Here the question is which of 12 sheets that contain molybdenum gives an electron affinity of 4.116 eV. A deviation of 0.060 eV is allowed. The electron affinity is calculated candidate by candidate, using PBE+D3(BJ) in GPAW 26.7.0.

The table below shows the mean nearest-neighbour distance for each candidate. These values come from earlier calculations.

```
candidate          form  mean nearest-neighbour distance (Å)
WMoO4          2 layers                                 2.03
WMoSe2S2       2 layers                                 2.45
Mo2TeSe2S      2 layers                                 2.49
WMo3S8     single layer                                 2.40
WMoSe4         2 layers                                 2.53
ZrMo2O8    single layer                                 1.78
MoSe2          4 layers                                 2.53
W2MoSe2S4  single layer                                 2.43
MoTe2      single layer                                 2.71
W2MoS6     single layer                                 2.41
MoTeS      single layer                                 2.50
Mo2TeS3    single layer                                 2.45
```

Earlier results for sheets that contain molybdenum show a trend. Those with a larger mean nearest-neighbour distance mostly have a smaller electron affinity. This guides the choice.

Start with ZrMo2O8. The calculation gives 5.543 eV. The result is above the target. A crystal with a larger mean nearest-neighbour distance is needed. WMo3S8 has a mean nearest-neighbour distance of 2.40 Å, and it gives 4.099 eV. The value lies within the tolerance. The crystal we wanted has been found.